Biaxial strain in the (001) plane as a handle on the density of Si5SnC2 (Cm)

For Si5SnC2 (Cm), we want the biaxial strain in the (001) plane that gives a density of 3.39 g/cm³ within 0.01 g/cm³. Calculations with PBE in CP2K 2026.2 settle this. We can run the calculations at -3, -1.5, 0, +1.5 and +3 %, and at no other settings.

We start at 0 % and obtain 3.53 g/cm³. Our value is too high. It is known that stretching a crystal usually lowers its density. Following that, we try +3 % and obtain 3.39 g/cm³. This meets the target of 3.39 g/cm³ within the tolerance, so no further runs are needed. In total the search took two runs.